Here I looked for the strain along [0001] under uniaxial stress that gives MgHgO2 (R-3m) a volume per atom of 14.01 Å³, allowing a deviation of 0.01 Å³. All runs used SevenNet-0 in SevenNet 0.13.0. Since the calculations can only be done at -1.2, 0, +1.2 and +2.4 %, the question really comes down to which of these settings gets closest.

At 0 %, the starting point, the result is 13.93 Å³.

The current result is too low, and stretching a crystal usually gives it more volume. Putting those two together, the next setting to try was +2.4 %. It gave 14.09 Å³.

From the last two runs, a linear estimate gives about +1.2 %. Taking the nearest available setting, +1.2 %, the result is 14.01 Å³.

This is close enough to the target of 14.01 Å³, and the search ends after three runs.